# Which of the crystals that contain hafnium has the transverse speed of sound we are after?

This example shows how to search 10 crystals that contain hafnium for a transverse speed of sound of 3.94 km/s, to within 0.07 km/s, by calculating the transverse speed of sound of one candidate at a time with PET-OMAD-S in UPET 0.3.1. Before we begin, it helps to look at the mean nearest-neighbour distance of each candidate, known from earlier calculations.

| candidate | structure | mean nearest-neighbour distance (Å) |
|---|---|---|
| HfTi2NbN4 | P-6m2 | 2.1475 |
| ZrHfN | Pmn2_1 | 2.2239 |
| Zr2Hf5C7 | C2/m | 2.3060 |
| HfTiN2 | P4/mmm | 2.1819 |
| Hf3NbC4 | Pm-3m | 2.2821 |
| HfTiSi4 | F222 | 2.5830 |
| Hf2TaNbSi4 | Pmmm | 2.6113 |
| HfTaN | P4/nmm | 2.2096 |
| HfTa3C4 | P4/mmm | 2.2197 |
| Zr2Hf2Ti3N7 | R3m | 2.1815 |

Earlier results for crystals that contain hafnium show that those with a larger mean nearest-neighbour distance mostly have a lower transverse speed of sound. We use this to guide our choice. The first candidate is Zr2Hf2Ti3N7. Its transverse speed of sound comes out as 4.08 km/s. That is too high, so we pick a crystal with a larger mean nearest-neighbour distance: HfTa3C4, whose mean nearest-neighbour distance is 2.2197 Å. It gives 3.37 km/s. Fitting a straight line to the last two results, we expect the target near a mean nearest-neighbour distance of 2.1890 Å. We try HfTiN2, the nearest remaining candidate at 2.1819 Å, and get 3.96 km/s. This is within the tolerance, so this crystal is the one we were looking for.